For Si3Sn (R3m), the share of Si replaced by Ge is varied until the volume per atom comes to 25.90 Å³ within 0.10 Å³, with each run calculated by PBE in CP2K 2026.2. Runs are possible only at the following settings: 0, 33.3, 66.7 and 100 %.

At 0 %, the first result is 24.14 Å³. Too low at the extreme setting means the remaining settings are all on one side. The next run uses 66.7 % and returns 25.95 Å³. That is close enough to 25.90 Å³, and the search stops after two runs. Between the runs, an interpolation puts exactly 25.90 Å³ at about 64.9 %.